Which pressure gives KLaO2 (R-3m) a minimum direct gap of 3.48 eV? A deviation of up to 0.01 eV is accepted. The minimum direct gap is calculated with LDA in CP2K 2026.2. Runs are possible only at 0, 2.5, 5 and 7.5 GPa.

The first run, at 7.5 GPa, gives 3.23 eV. The result is too low, and the first run sat at the edge of the range. So only one direction is left. Running 2.5 GPa gives 3.41 eV. A linear estimate from the last two points gives about 0.6 GPa. We run the closest available setting, 0 GPa, and get 3.48 eV. This is within the tolerance. The search ends.